Using PBE in VASP 6.6.1, I searched for the pressure at which Ta2C (CdI2 type) has a lattice parameter a of 3.0837 Å, to within 0.0040 Å. The available runs cover 0, 5, 10, 15 and 20 GPa and nothing in between.

At 0 GPa the result is 3.1239 Å.

At this point the value was too high, and it is known that pressure usually shortens the lattice parameters. Following that, I tried 10 GPa, which gave 3.0862 Å.

This lies close enough to the target of 3.0837 Å, and I stopped after two runs.